This search determines the strain along [001] under uniaxial stress that brings the mean nearest-neighbour distance of CoPd2PtSi4 (Pm) to 2.379 Å, within 0.001 Å. Calculations use PBE and are performed in Quantum ESPRESSO. Runs are available only at the following settings: -0.75, 0, +0.75 and +1.5 %.

First run: setting 0 %, result 2.375 Å.

As stretching a crystal usually moves its atoms apart, a value that is too low indicates on which side to continue. The next run uses +0.75 % and yields 2.379 Å. The tolerance is met. No further runs are made.